**Selecting from crystals of space group P-6m2 by volume per atom**

Among 10 crystals of space group P-6m2, we look for one whose volume per atom equals 17.979 Å³ to within 0.300 Å³. The volume per atom is calculated with PBE+D3(BJ) in VASP, one candidate after another. As a guide, the following table gives the known mean atomic mass of each candidate.

\begin{tabular}{lr}
\hline
candidate & mean atomic mass (u) \\
\hline
ReMo3S8 & 60.9 \\
WSeS & 98.3 \\
YNbSe4 & 82.9 \\
VMo3S8 & 49.6 \\
NbBiSe4 & 103.0 \\
TaMoAs2Cl2 & 82.9 \\
GaAuTe2 & 130.5 \\
VMoTe2S2 & 77.7 \\
TaMo3Te2S6 & 76.4 \\
PtMoS4 & 69.9 \\
\hline
\end{tabular}

Since earlier results for crystals of space group P-6m2 mostly pair a higher mean atomic mass with a larger volume per atom, we can use the mean atomic mass to steer the search among these candidates.

The first candidate is TaMo3Te2S6, and the calculation gives a volume per atom of 19.147 Å³. Since the result is too high, PtMoS4 comes next. Its mean atomic mass of 69.9 u is lower. The calculation gives 17.947 Å³. The result lies close enough to the target of 17.979 Å³, and this crystal is therefore the one sought.